At which strain along [001] under uniaxial stress does the maximum atomic spin moment of Fe (I4/mmm) hit 1.604 μB, within 0.009 μB? We find out by running PBE calculations in the unnamed plane-wave code. We can run the calculations at -1.2, 0, +1.2 and +2.4 % and at no other settings.

The first run, at +2.4 %, gives 1.660 μB.

Too high at the very first setting, which was already at the edge of the range. So the search can only continue on one side, and +1.2 % is the next stop. It returns 1.605 μB.

The search ends here after two runs: +1.2 % gives 1.605 μB, within tolerance of the target of 1.604 μB.